Candidates: 10 crystals that contain sodium. The band gap of each is calculated in turn with LDA in CP2K until one reaches 2.05 eV within 0.10 eV. Structural relaxation was done separately, with PBE, prior to these calculations. The candidates and their known mean atomic mass values are as follows.

```
candidate          mean atomic mass (u)
NaFe2As2 (I4/mmm)                  56.9
NaMo3S3 (P6_3/m)                   58.1
Na5AgF6 (P2/m)                     28.1
Na2MnSnTe4 (Cm)                    91.3
NaZnP2HO7 (P-1)                    21.9
K2NaAlAs2 (Ibam)                   46.3
NaAlAsI (Fmmm)                     62.9
NaMnP (P4/nmm)                     36.3
NaCaAsO4 (Pnma)                    28.9
Na2Bi2TeS3 (Cm)                    86.0
```

The choice of candidate follows a trend seen in earlier results for crystals that contain sodium. There, a higher mean atomic mass mostly comes with a smaller band gap.

NaZnP2HO7 is calculated first. Its band gap is 4.22 eV.

Since the value exceeds the target, NaFe2As2 is chosen next for its higher mean atomic mass of 56.9 u. Result: 0.00 eV.

From a straight line through the two latest results, the target corresponds to a mean atomic mass of about 39.9 u. The next candidate is NaMnP, at 36.3 u, with a result of 0.00 eV.

Since the value falls short of the target, Na5AgF6 is chosen next for its lower mean atomic mass of 28.1 u. Result: 2.11 eV.

The target of 2.05 eV is met by this crystal, and the search stops here.